## Screening crystals that contain aluminium for mean nearest-neighbour distance

Calculations with PW91 in SIESTA 5.4.2, carried out for one candidate at a time, are used to find which of 9 crystals that contain aluminium has a mean nearest-neighbour distance of 1.99 Å within 0.02 Å. For each candidate, the mean atomic mass is available in advance:

| candidate | structure | mean atomic mass (u) |
|---|---|---|
| AlCu2Ag | P3m1 | 65.49 |
| Al2GaP3 | P3m1 | 36.10 |
| Sc2AlBiO6 | R32 | 42.19 |
| Al2InAsN2 | P3m1 | 45.29 |
| LiAlO2 | R-3m | 16.48 |
| AlIn4P5 | I-4 | 64.11 |
| AlInO3 | R3m | 37.96 |
| Sc4AlInOs2 | Pmmm | 87.76 |
| TiAlBi2O6 | R3 | 58.88 |

For crystals that contain aluminium, previous results show a larger mean nearest-neighbour distance in most cases where the mean atomic mass is higher. This relation directs the search. The first candidate is Al2GaP3, with a mean nearest-neighbour distance of 2.39 Å. The value lies above the target. The search therefore moves to LiAlO2, with a lower mean atomic mass of 16.48 u, and obtains 1.99 Å. This crystal thus meets the target of 1.99 Å within the tolerance and ends the search after two runs.